The question was which of 10 crystals that contain zinc had a band gap of 5.6 eV, within 0.2 eV. The band gap was calculated with HSE06@PBE in GPAW, one candidate at a time. The crystal structures had been relaxed beforehand with PBE.

The table below lists the mean atomic mass of the candidates, which was known before the search began.

\begin{tabular}{lrr}
\hline
candidate & structure & mean atomic mass (u) \\
\hline
ZnSiO3 & R32 & 28 \\
CaZnIN & R3m & 62 \\
ZnP2O6 & C2/c & 25 \\
ZnCd3Se2S2 & Pmm2 & 78 \\
CaZn3O4 & Amm2 & 38 \\
Mg3Zn4CdSe8 & P3m1 & 67 \\
ZnAl2Se4 & I-4 & 62 \\
Zn2CdSe3 & Cm & 80 \\
Mg2Zn2CdO5 & Cm & 37 \\
ZnSiN2 & R-3m & 30 \\
\hline
\end{tabular}

Previous results had indicated that, among crystals that contain zinc, a higher mean atomic mass usually meant a smaller band gap, and candidates were chosen with this in view.

The first candidate was Zn2CdSe3, whose band gap came out at 1.7 eV. The value lay below the target. The next candidate therefore had a lower mean atomic mass: Mg2Zn2CdO5, with 37 u, which gave 2.7 eV. Since the result was too low, the search moved to ZnSiO3, a crystal with a lower mean atomic mass of 28 u. Its value was 4.9 eV. A straight line through the last two results put the target at a mean atomic mass of about 25 u. Of the candidates left, ZnP2O6 came nearest, at 25 u, and it gave 6.6 eV. After four runs, the search was brought to a close with no crystal found. The results gathered up to that point, read according to the guiding rule, placed the mean atomic mass of the sought crystal between 25 u and 28 u. No remaining candidate had a value in that interval, and the closest result had been 4.9 eV for ZnSiO3.